## Finding the biaxial strain in the (010) plane that gives TiMoN2O2 (C2/m) a target effective electron mass

This work finds, by PBEsol calculations with Quantum ESPRESSO 7.5, the biaxial strain in the (010) plane for which the effective electron mass of TiMoN2O2 (C2/m) equals 0.847 mₑ to within 0.005 mₑ. Runs are available at -0.5, 0, +0.5 and +1 % and at no intermediate values.

Initially, at 0 %, the value is 0.872 mₑ. This is too high, and one run does not indicate the direction, so a second run at +0.5 % follows. It gives 0.866 mₑ. Since the previous step did not go far enough, +1 % is tried and returns 0.847 mₑ. This lies within the tolerance of the target, so the search ends after three runs.